Among 13 crystals that contain boron, we seek one whose formation energy equals -0.690 eV/atom within 0.050 eV/atom. The formation energy is computed with PBE+D3(BJ) in VASP, for a single candidate per run. Previous calculations provide the mean nearest-neighbour distance of all candidates, and we summarise them in the table that follows.

\begin{tabular}{lr}
\hline
candidate & mean nearest-neighbour distance (Å) \\
\hline
InB7N8 (Cm) & 1.4920 \\
NaBBr4 (Cmcm) & 2.1943 \\
InB7P8 (P-6m2) & 1.8980 \\
AlB2AsN4 (P3m1) & 1.7075 \\
AlBP2 (P3m1) & 2.1160 \\
BSbP2 (P-3m1) & 2.1078 \\
B2SbAs3 (P-6m2) & 2.2006 \\
ScB7N8 (Pmm2) & 1.4964 \\
ScB3N4 (P-6m2) & 1.6528 \\
AlB2Sb3 (P-6m2) & 2.2402 \\
Sc3B5N8 (Imm2) & 1.6066 \\
B2PN (Pmm2) & 1.5567 \\
AlGaBP3 (P6\_3mc) & 2.2008 \\
\hline
\end{tabular}

Previous results for crystals that contain boron suggest a rule we can use here: a larger mean nearest-neighbour distance mostly comes with a higher formation energy. We pick candidates accordingly. Run 1: B2PN, which gives -0.247 eV/atom. The value exceeds the target. A candidate with a smaller mean nearest-neighbour distance is InB7N8 (1.4920 Å), and its result is -0.881 eV/atom. Linear estimate from the last two points: a mean nearest-neighbour distance of about 1.5115 Å. The closest remaining candidate is ScB7N8, at 1.4964 Å, and it yields -0.716 eV/atom. This crystal is therefore the one we were looking for, and the search ends after three runs.